Runs with PBEsol in Quantum ESPRESSO are used to find the strain along [0001] under uniaxial stress at which AlNiCu2 (R-3m) has a mean nearest-neighbour distance of 2.513 Å, to within 0.001 Å. Calculations are available only at the following settings: 0, +0.75, +1.5 and +2.25 %.

At 0 %, the first run yields 2.504 Å. Because stretching a crystal usually moves its atoms apart, a value that is too low points the search towards +1.5 %, where the result is 2.522 Å.

Drawing a straight line through the last two results gives about +0.75 % for the target. The run is made at +0.75 %, the nearest available setting, and yields 2.513 Å. This value is acceptable, being within the tolerance, and the search concludes with three runs in all.